# Finding the strain along [1-100] under uniaxial stress that gives MgZnO2 (R-3m) a chosen transverse strain

The aim here is to find the strain along [1-100] under uniaxial stress at which the transverse strain of MgZnO2 (R-3m) reaches 0.463 %, to within 0.040 %. This was done with calculations using PBEsol in Quantum ESPRESSO. Only a fixed set of settings was available for the calculations, namely -1.6, -0.8, +0.8 and +1.6 %, so the answer has to be one of these.

The search began with a run at +1.6 %, giving -0.410 %. It is known that a crystal that is stretched in one direction usually shrinks across it. As the result up to this point was too low, this pointed towards +0.8 %, which gave -0.209 %. A linear estimate based on the last two runs gives about -1.87 %. The nearest available setting is -1.6 %, and there the result is 0.450 %. This is close enough to 0.463 % to meet the tolerance, and so the search ended.